# Finding the right strain along [001] under uniaxial stress for the transverse strain of ZrO2 (P2_1/c)

We looked for the strain along [001] under uniaxial stress that brings the transverse strain of ZrO2 (P2_1/c) to −0.387 %, with a tolerance of 0.030 %, using rigid-ion Morse in LAMMPS. Our choice was restricted to the settings we could actually run, which were -2, -1, +1 and +2 %.

The run at +1 % comes out at −0.166 %. Since a crystal that is stretched in one direction usually shrinks across it and our value was too high, it made sense to try +2 % next. That run gave −0.382 %. That is within the tolerance, so the search stops here.